## Finding a crystal with a given band gap among crystals of space group C2

Suppose we want a crystal with a band gap of 2.09 eV, give or take 0.10 eV, among 12 crystals of space group C2. We calculate the band gap of the candidates one by one with revPBE, using SIESTA.

The table below lists the mean nearest-neighbour distance for each candidate, taken from earlier calculations.

| candidate | mean nearest-neighbour distance (Å) |
|---|---|
| HfCdSi2O7 | 1.7435 |
| Al8Cu2PtRu | 2.5719 |
| HfTi2O6 | 1.8412 |
| CdSi2GeO7 | 1.7295 |
| Zr2HfO6 | 1.9664 |
| VCoNi3Mo | 2.5483 |
| Al8Ag2PtRu | 2.6496 |
| CdSi2PbO7 | 1.7643 |
| VCo2Ni2Mo | 2.5385 |
| Si3SnS8 | 2.1970 |
| Al8Ni2PtRu | 2.5478 |
| TiCdSi2O7 | 1.7293 |

A useful guide here comes from earlier results for crystals of space group C2. In these, a larger mean nearest-neighbour distance is mostly found together with a smaller band gap, and we chose candidates accordingly.

We start with VCo2Ni2Mo. Its band gap is 0.00 eV. That lies below the target, so we move to Zr2HfO6, which has a smaller mean nearest-neighbour distance of 1.9664 Å. The calculation gives 4.78 eV. If the result changes linearly with the mean nearest-neighbour distance through the last two points, the target lies at about 2.2884 Å. We therefore take Si3SnS8, whose mean nearest-neighbour distance of 2.1970 Å is the closest left, and get 2.14 eV. This is the crystal we were looking for, so the search ends here after three runs.